## Searching crystals of four elements for a target band gap

One at a time, 11 crystals of four elements are calculated with PBE in GPAW 26.7.0 until one gives a band gap of 0.48 eV within 0.10 eV. Crystal structures were relaxed beforehand with PBEsol. The mean atomic mass of each candidate is already known and listed below.

```
candidate     structure  mean atomic mass (u)
ZnCdHg2S4            Pm                    88
Ti2SiPb3O9       P4/mmm                    59
Al3CuPtRu          Pmmm                    73
Hf2TaC2N          P-3m1                    96
Al5GaSb3As3          Pm                    66
Al2GaInSb4           Pm                    91
AlGaIn2O6          Imm2                    42
HfTi2NbO8          Cmm2                    41
Ca2HfSnO6         Fm-3m                    47
ZrZnAl2N4            Pm                    33
AlAgTeSe     I2_12_12_1                    85
```

The choice of candidates relies on a trend from earlier results for crystals of four elements: a higher mean atomic mass mostly goes with a smaller band gap.

First in line is AlAgTeSe, with a band gap of 1.07 eV.

A higher mean atomic mass is needed, and Hf2TaC2N (96 u) is calculated next, returning 0.00 eV.

A straight line through the last two results puts the target at a mean atomic mass of about 91 u. Closest among those left is Al2GaInSb4 (91 u), which gives 0.28 eV.

Linear estimation from the latest pair suggests a mean atomic mass near 87 u, so ZnCdHg2S4 (88 u) is next, yielding 0.45 eV.

This crystal is the one sought, and the search ends after four runs.